For Be2Cd3Se4S (I-4m2), which biaxial strain in the (001) plane gives a band gap of 1.660 eV, within 0.010 eV? We answer this with calculations in VASP 6.6.1, using G0W0@PBEsol. All structures had first been relaxed with HSE06, and the calculations were then done on them. Runs are possible at -3, -1.5, 0, +1.5 and +3 % and at no other settings.

The search starts at 0 %. The result there is 1.815 eV. The value is too high. A single run cannot tell us in which direction to move, so we try -1.5 % next, which gives 1.743 eV. The last two points, joined by a straight line, reach the target at about -3.2 %. The closest available setting, -3 %, gives 1.655 eV. That meets the target: at -3 % the result is 1.655 eV, found after three runs.